The question is which biaxial strain in the (111) plane brings the density of InPt3 (Cu3Au type) to 18.117 g/cm³, within 0.030 g/cm³. It is answered by PBEsol calculations carried out with GPAW. Runs are available at -1.6, -0.8, 0, +0.8 and +1.6 % and at no intermediate or further settings.

Starting at 0 %, the calculated value is 18.268 g/cm³.

So far the result is too high. From physics, stretching a crystal usually lowers its density. Accordingly, +1.6 % was run next, and it gave 17.963 g/cm³.

A linear estimate from the last two results gives about +0.79 %. The closest setting that can be used is +0.8 %, and it gives 18.115 g/cm³.

This meets the target within the tolerance. The search stops here, with three runs made in total.